**Finding a crystal with a chosen volume per atom among crystals of space group P6/mmm**

Which crystal should we pick? The candidates are 12 crystals of space group P6/mmm. The goal is a volume per atom of 24.985 Å³, within 1.000 Å³. We compute the volume per atom of each candidate separately, with PBE in the unnamed code.

To guide the choice, we use the mean atomic mass. It is known for all candidates, as listed below.

```json
[
  {"candidate": "CuRu4", "mean atomic mass (u)": 94},
  {"candidate": "HfC5", "mean atomic mass (u)": 40},
  {"candidate": "Cs2Zn", "mean atomic mass (u)": 110},
  {"candidate": "Be3S5", "mean atomic mass (u)": 23},
  {"candidate": "MnWB4", "mean atomic mass (u)": 47},
  {"candidate": "Si3F4", "mean atomic mass (u)": 23},
  {"candidate": "ScTa2", "mean atomic mass (u)": 136},
  {"candidate": "TaWSi4", "mean atomic mass (u)": 80},
  {"candidate": "Ba2TaS4", "mean atomic mass (u)": 83},
  {"candidate": "AsTe2", "mean atomic mass (u)": 110},
  {"candidate": "Li2Sn", "mean atomic mass (u)": 44},
  {"candidate": "Ca2H3", "mean atomic mass (u)": 17}
]
```

In earlier results for crystals of space group P6/mmm, mean atomic mass and volume per atom mostly rise together. So we pick candidates by their mean atomic mass.

Candidate one is Be3S5, with a result of 20.559 Å³. Since the value is too low, a crystal with a higher mean atomic mass is chosen next. This is HfC5, with 40 u, and it gives 13.529 Å³. HfC5 did not behave as the rule of thumb predicts. Its result lies further from the target. So more than the mean atomic mass is at play. On to the next step. With the result below the target, the search moved to TaWSi4, whose mean atomic mass is higher at 80 u, and obtained 25.538 Å³. We have found the crystal we were looking for. The search is over.